### Screening of crystals of space group Cm for a target effective electron mass

The question was which of 12 crystals of space group Cm would reach an effective electron mass of 0.46 mₑ, to within 0.01 mₑ. To answer it, the effective electron mass was calculated for one candidate after another with PBE+D3, using CP2K. The crystal structures used here had been relaxed beforehand with PBE. The following table gives the band gap of the candidates, which had been calculated earlier.

```
candidate    band gap (eV)
AlGa3O6               2.43
Al2InN3               1.72
KNaAg2Se2             0.48
SiGeN2O               3.39
AlGaIn2Se6            0.49
Al2GaInO6             2.15
AlGa2SbAs2            0.32
Al2Ga2InAs5           0.50
Cd3HgSe2S2            0.30
AlGa5N6               2.03
Bi3SbTe5Se            0.51
Sn4Se5S3              0.40
```

The choice was guided by earlier results for crystals of space group Cm, in which a larger band gap was mostly found together with a larger effective electron mass.

1. For the first candidate, Cd3HgSe2S2, the effective electron mass was 0.04 mₑ.
2. The value was too low. The next candidate therefore had a larger band gap: SiGeN2O, with 3.39 eV, which gave 0.46 mₑ.

Since this was close enough to 0.46 mₑ, this crystal was the one looked for and the search ended after two runs.